The band gap of Mg3CdF8 (Cmmm) is to be brought to 4.77 eV, within 0.01 eV, by choosing the biaxial strain in the (100) plane. The calculations use VASP 6.6.1 with PBEsol. Calculations can be done at -1.5, 0, +1.5 and +3 % and at no other setting.

Starting at 0 %, the result is 4.82 eV. The value is too high. Since a single run does not show the direction, a second one follows at +3 % and gives 4.69 eV. By a linear estimate from the last two runs, the target lies at about +1.2 %. The next run is at +1.5 %, the nearest available setting, and gives 4.77 eV. The result lies close enough to 4.77 eV, so the search stops after three runs.